A target mean nearest-neighbour distance among crystals that contain gallium

This section searches 10 crystals that contain gallium for one with a mean nearest-neighbour distance of 1.9186 Å, to within 0.0300 Å. Candidates are calculated one at a time with r2SCAN in VASP 6.6.1. Each candidate's mean atomic mass is known from the outset and is listed below.

| candidate | mean atomic mass (u) |
|---|---|
| KGaTe2 (I-42d) | 91 |
| LaGaAu (P6_3/mmc) | 135 |
| Ti4AlGaC2 (P-6m2) | 39 |
| Al2GaAs3 (I-4m2) | 58 |
| Ga2Cd4AgAuO8 (C2) | 64 |
| GaInAu2S4 (I-42m) | 88 |
| Ga4PN3 (Pm) | 44 |
| Ga4InSb5 (I-4m2) | 100 |
| AlGa2PN2 (I-4m2) | 38 |
| Ga2PN (C2/m) | 46 |

Earlier results for crystals that contain gallium indicate that a higher mean atomic mass mostly goes together with a larger mean nearest-neighbour distance. The choice of candidates was based on this. As a starting point, GaInAu2S4 is calculated, giving a mean nearest-neighbour distance of 2.3790 Å. Since the result lies above the target, the next candidate should have a lower mean atomic mass. This is Ga2PN, with 46 u, and its calculation gives 1.9006 Å. With this result the search is complete: this crystal is the one that was looked for, and it took two runs to find it.